Step by step: reaching a chosen mean nearest-neighbour distance in ZrHf2TiO8 (Pmm2) by changing the pressure

Using SevenNet-0 in SevenNet 0.13.0, we calculate the mean nearest-neighbour distance of ZrHf2TiO8 (Pmm2) at several settings of the pressure, looking for the one that gives 2.044 Å within 0.001 Å. Runs are available at 0, 5, 10 and 15 GPa and at no other settings.

A first calculation at 5 GPa yields 2.041 Å. This falls short of the target. To find out which way to move, we make a second run at 15 GPa, which gives 2.047 Å.

A linear estimate from the last two runs points to about 10.0 GPa. The nearest setting available is 10 GPa, and there the result is 2.044 Å. That result is close enough to 2.044 Å, and we can stop.

It helps to collect all the runs in one place, so the table below gives them in the order they were made.

```
pressure (GPa)  mean nearest-neighbour distance (Å)
5                                             2.041
15                                            2.047
10                                            2.044
```